To identify a crystal with a minimum direct gap of 1.44 eV (tolerance 0.10 eV) among 11 crystals that contain potassium, r2SCAN calculations were run in VASP 6.6.1 for one candidate at a time.

Previously calculated values of the volume per atom for the candidates are summarised below.

| candidate | volume per atom (Å³) |
|---|---|
| KPH2SeO3 (Cm) | 14.85 |
| KNbS2 (P6_3/mmc) | 20.34 |
| CsK2Sb (Heusler) | 40.41 |
| K2NaRhF6 (Fm-3m) | 14.41 |
| K2Mg2SbP (P4mm) | 28.37 |
| RbKCa2F6 (Fm-3m) | 17.54 |
| K4AgAuBi2 (C2/m) | 35.43 |
| KAs4BrO6 (P6/mmm) | 18.07 |
| K2SnCl6 (Fm-3m) | 27.76 |
| KCuO (I4/mmm) | 19.60 |
| KHO (R3m) | 14.68 |

Among crystals that contain potassium, earlier results showed that the minimum direct gap was mostly smaller where the volume per atom was larger, and candidates were chosen accordingly. The first candidate was K2Mg2SbP, for which the minimum direct gap came out as 1.68 eV. The value was above the target. A crystal with a larger volume per atom, K4AgAuBi2 at 35.43 Å³, was calculated next and yielded 1.45 eV. This crystal met the requirement, and the search ended after two runs.